Calculations with LAK in VASP were run one candidate at a time to find which of 10 crystals of space group I-42d had a band gap of 4.41 eV, within 0.10 eV. The volume per atom of each candidate was already known from earlier calculations and is listed below.

| candidate | volume per atom (Å³) |
|---|---|
| CdSiAs2 | 25.1 |
| SiGe2Pb | 27.4 |
| MgSiN2 | 10.6 |
| SiPbP2 | 23.9 |
| CdPbP2 | 28.5 |
| CdGeP2 | 23.5 |
| LiBS2 | 15.0 |
| GeSe2 | 29.3 |
| AlAuTe2 | 31.5 |
| CdSnP2 | 26.7 |

For crystals of space group I-42d, earlier results had shown that the volume per atom and the band gap mostly moved in opposite directions, with a larger volume per atom giving a smaller band gap. We relied on this when choosing.

The calculation for the first candidate, AlAuTe2, gave 0.63 eV. With the result too low, we chose LiBS2, whose volume per atom of 15.0 Å³ was smaller. Its calculation gave 3.18 eV. The value fell short of the target, so the search turned to a crystal with a smaller volume per atom, MgSiN2 at 10.6 Å³. The result was 4.46 eV. This was the crystal we had been looking for, and the search ended there.